## Tuning the longitudinal speed of sound of CdO (rock salt) by share of Cd replaced by Mg

The aim was to find the share of Cd replaced by Mg at which CdO (rock salt) attained a longitudinal speed of sound of 6.53 km/s within 0.20 km/s. Calculations were performed with PET-MAD-S 1.6 in UPET. Only the settings 0, 25, 50, 75 and 100 % were available for the calculations.

At 25 %, the initial run resulted in 5.67 km/s.

The result fell short of the target. Since one run could not indicate the direction, a further run followed at 50 %, which gave 6.39 km/s.

This met the target of 6.53 km/s within the tolerance, completing the search after two runs.